Suppose we need a crystal with a mean nearest-neighbour distance of 3.08 Å, within 0.03 Å, and we have 9 crystals with the rock-salt structure to choose from. The mean nearest-neighbour distance is calculated with r2SCAN+D3(BJ) in VASP 6.6.1, one candidate at a time. Before calculating anything, we collect the known mean atomic mass of every candidate in a table.

\begin{tabular}{lr}
\hline
candidate & mean atomic mass (u) \\
\hline
AlN & 20.49 \\
InTe & 121.21 \\
MgS & 28.18 \\
GdAs & 116.09 \\
MgSe & 51.64 \\
CsCl & 84.18 \\
HBr & 40.46 \\
AsTe & 101.26 \\
AgCl & 71.66 \\
\hline
\end{tabular}

For crystals with the rock-salt structure, earlier results suggest that a higher mean atomic mass usually goes together with a larger mean nearest-neighbour distance. This gives us a useful hint about which candidate to try next.

1. Our first choice is AgCl. Its mean nearest-neighbour distance turns out to be 2.75 Å.
2. Since the result is too low, the next candidate should have a higher mean atomic mass. GdAs, at 116.09 u, gives 2.93 Å.
3. The result is too low. Following our rule, we turn to InTe, which has a higher mean atomic mass of 121.21 u, and obtain 3.09 Å.

The calculation for InTe gives 3.09 Å, which meets the target of 3.08 Å. The search took three runs.